The task is to set the biaxial strain in the (0001) plane so that the minimum direct gap of WMo3Te6Se2 (P3m1) is 0.508 eV, give or take 0.020 eV. We use r2SCAN+rVV10 calculations in VASP. Only the following settings are possible for the runs: -2.4, -1.2, 0 and +1.2 %.

We start at +1.2 %. The result is 0.272 eV. The search started at one end of the range, and the result was too low. That leaves only the settings on one side. I chose 0 % for the next run. The result was 0.376 eV. The last two runs give a linear estimate of about -1.5 %. The nearest available setting is -1.2 %. It gives 0.496 eV. That is close enough to the target of 0.508 eV. The search stops here.